At which share of Al replaced by Ga does the effective electron mass of Al4CO4 (Cmc2_1) reach 0.355 mₑ, within 0.004 mₑ? Calculations with PBEsol in VASP 6.6.1 answer this question. At present, runs can be set up at 37.5, 50, 87.5 and 100 % only.

A first run at 100 % results in 0.271 mₑ.
Because the opening run already used the outermost setting and came out too low, the search could move in one direction only. The next run used 87.5 %, with the result 0.288 mₑ.
Drawing a straight line through the last two results puts the target near 38 %, so the next run is at 37.5 %. It gives 0.355 mₑ.
With this, the search is complete after three runs.